Steering the volume per atom of Nb4N5 (I4/m) with the share of N replaced by C

This search looks for the share of N replaced by C that gives Nb4N5 (I4/m) a volume per atom of 11.25 Å³, within 0.04 Å³. Each run is a calculation with PET-OMAD-S in UPET. The calculations could be run only at 0, 20, 60, 80 and 100 %.

The first run, at 0 %, gives 11.05 Å³. The first result, from an end of the range, was too low. All remaining settings lie on one side of it. The next choice is 60 %. That run returns 11.56 Å³. The last two runs define a straight line. It hits the target at roughly 24 %. At 20 %, the nearest setting, the value is 11.27 Å³. That is within the tolerance, so the search ends here.

The runs are gathered in the table that follows. Their order matches the order in which they were made.

| share replaced (%) | volume per atom (Å³) |
|---|---|
| 0 | 11.05 |
| 60 | 11.56 |
| 20 | 11.27 |